Which of 13 crystals of space group I-4 has a band gap of 9.094 eV, within 0.200 eV? We calculate the band gap with mBJ in VASP, one candidate at a time. All calculations start from structures previously relaxed with r2SCAN.

We already have the mean atomic mass for each crystal, as follows.

| candidate | mean atomic mass (u) |
|---|---|
| ZnCdSnPbAs4 | 100 |
| AlAsS4 | 38 |
| BaMgZrHfO6 | 53 |
| LiSiBO4 | 16 |
| ZnCu2GeS4 | 49 |
| ZnCdSn2As4 | 89 |
| InAsS4 | 53 |
| ZrHfGe2O8 | 45 |
| GaAsS4 | 45 |
| BeAg2SnS4 | 59 |
| GaIn4Sb5 | 114 |
| CdAgAuSiS4 | 72 |
| HfTiGe2O8 | 42 |

We can use a trend from earlier results for crystals of space group I-4: those with a higher mean atomic mass mostly show a smaller band gap. BaMgZrHfO6 is the first candidate. Its result is 5.018 eV. The result lies below the target, so we pick LiSiBO4, whose mean atomic mass of 16 u is lower. Its result is 9.218 eV. This crystal therefore meets the target of 9.094 eV, and the search is complete.